# Band gap of crystals of space group Cm: selection of a candidate

This section searches 12 crystals of space group Cm for a band gap of 0.830 eV, with a tolerance of 0.100 eV. The band gap of each candidate is computed in turn with the unnamed code at the r2SCAN level.

The table lists the mean atomic mass of the candidates, which is already available.

| candidate | mean atomic mass (u) |
|---|---|
| Sn4Se5S3 | 80.49 |
| Zr4HfTiN6 | 56.27 |
| Al2GaBSb2As2 | 65.98 |
| LaScTa2O8 | 56.15 |
| SnPb3TeSe3 | 138.10 |
| In4Ni3Cu2Ag2Pd5 | 94.39 |
| NaLi2TaSe3S | 60.85 |
| AlGa5AsP5 | 50.45 |
| ZnCdHg4S6 | 97.71 |
| AlGaIn4N6 | 53.34 |
| Li2GeSe3 | 53.90 |
| Al4GaAs5 | 55.23 |

For crystals of space group Cm, earlier results indicate that the band gap is mostly smaller when the mean atomic mass is higher. This rule guided the next choice.

Starting with Sn4Se5S3, the calculated band gap is 0.722 eV.

The value is under the target. Next is Al2GaBSb2As2, whose mean atomic mass is lower, at 65.98 u. The result is 0.457 eV.

The value for Al2GaBSb2As2 is further from the target than expected from its mean atomic mass, which shows that mean atomic mass is not all that counts. Since the value is too low, the next candidate should have a lower mean atomic mass. Zr4HfTiN6 (56.27 u) is chosen and gives 0.000 eV.

This result for Zr4HfTiN6 does not follow the rule of thumb, as it is further from the target. Other factors besides mean atomic mass must matter. Since the value is too low, the next candidate should have a lower mean atomic mass. AlGa5AsP5 (50.45 u) is chosen and gives 0.851 eV.

Since the result agrees with 0.830 eV, this crystal is the one that was looked for.